Search over biaxial strain in the (0001) plane for a target density of InCuO2 (P3m1)

At which biaxial strain in the (0001) plane does InCuO2 (P3m1) reach a density of 6.195 g/cm³, within 0.006 g/cm³? This is determined by calculations with PBE in the unnamed plane-wave code. The data set contains runs at -2.25, -1.5, -0.75 and 0 % and at no other settings.

At -0.75 %, the first calculation yields 6.111 g/cm³. The current value is too low. Since stretching a crystal usually lowers its density, the next setting is -1.5 %, which gives 6.154 g/cm³. From the last two points, a straight line predicts the target at about -2.22 %. Running at -2.25 %, the nearest available value, gives 6.197 g/cm³. The result matches 6.195 g/cm³ within the tolerance. The search ends after three runs.

For reference, the complete list of runs follows, ordered by time of execution.

| strain (%) | density (g/cm³) |
|---|---|
| -0.75 | 6.111 |
| -1.5 | 6.154 |
| -2.25 | 6.197 |